At what share of Rb replaced by Cs does RbH (rock salt) reach a volume per atom of 28.518 Å³, within 0.300 Å³? To find out, I run calculations with r2SCAN in the unnamed code. For reference, the settings that can be run are 0, 25, 50, 75 and 100 %. Values in between cannot be computed directly.

First run: at 0 %, the value is 27.059 Å³.

The value from the first run, taken at an end of the range, was too low. The settings left to try all lie on the same side of it. Of these, 25 % is next, with a result of 28.641 Å³. That is close enough to the target of 28.518 Å³, and the search stops after two runs.